### Finding the biaxial strain in the (100) plane that gives Ga3In3Sb2N4 (Cm) a chosen volume per atom

The question is which biaxial strain in the (100) plane brings the volume per atom of Ga3In3Sb2N4 (Cm) to 19.293 Å³, within 0.050 Å³. Calculations with MACE-MPA-0 in MACE answer it. The set of possible settings is limited to -3, -1.5, 0, +1.5 and +3 %.

At 0 %, the first result is 18.676 Å³.

The value so far is too low. It is known that stretching a crystal usually gives it more volume. This points to +1.5 %. The run there gave 18.986 Å³.

A straight line through the last two results points to roughly +3.0 %. The next run uses +3 %, the nearest setting. It yields 19.304 Å³.

The value falls inside the tolerance. The search took three runs in all.

The table lists every run described above, in the order made.

| strain (%) | volume per atom (Å³) |
|---|---|
| 0 | 18.676 |
| 1.5 | 18.986 |
| 3 | 19.304 |